Target: an effective electron mass of 0.46 mₑ (within 0.02 mₑ) among 8 crystals that contain chlorine. Candidates are calculated one at a time with WC using GPAW.

Earlier calculations provide the band gap for all candidates, as shown here.

```
candidate         band gap (eV)
Mg4PCl5 (P-62m)             2.7
Sc3C2Cl (P-3m1)             0.4
Ca4Cl5F3 (P-43m)            5.2
CaCl2 (rutile)              5.3
CdCl2 (rutile)              2.5
MgCl2 (rutile)              4.6
SrClF (P4/nmm)              5.8
PbCl2 (rutile)              2.9
```

Among crystals that contain chlorine, a larger band gap has mostly gone with a larger effective electron mass in earlier results. The choice of the next candidate relies on this, within crystals that contain chlorine only.

Starting with CdCl2, the calculated effective electron mass is 0.31 mₑ. Below target, so a larger band gap is needed. PbCl2, at 2.9 eV, gives 0.58 mₑ. Linear estimate: a band gap of about 2.7 eV. The nearest remaining candidate, Mg4PCl5 (2.7 eV), gives 0.32 mₑ. The search did not find the wanted crystal. Its band gap should fall between 2.7 eV and 2.9 eV, going by the rule followed and the results from three runs. No candidate left untried lies in that interval. The closest result was for PbCl2, with 0.58 mₑ.